Sought is the pressure at which Ga3InSe2S2 (P3m1) has a minimum direct gap of 1.21 eV, within 0.01 eV. Calculations with revTPSS in VASP are used. Structures relaxed beforehand with PBE+D3(BJ) were used. Results can be obtained at 0, 1, 2, 3 and 4 GPa and at no intermediate or additional settings.

Starting at 0 GPa, the result is 1.13 eV. With the end of the range already tried and found too low, the remaining settings all lay on one side. Of these, 1 GPa was chosen next. It gave 1.14 eV. The last step went the right way but not far enough, so 2 GPa is tried next. It gives 1.17 eV. From a straight line through the last two results, the target is expected at about 3.3 GPa. The run at 3 GPa, the nearest possible, gives 1.22 eV. The target of 1.21 eV is thus met within the tolerance, and the search is concluded after four runs.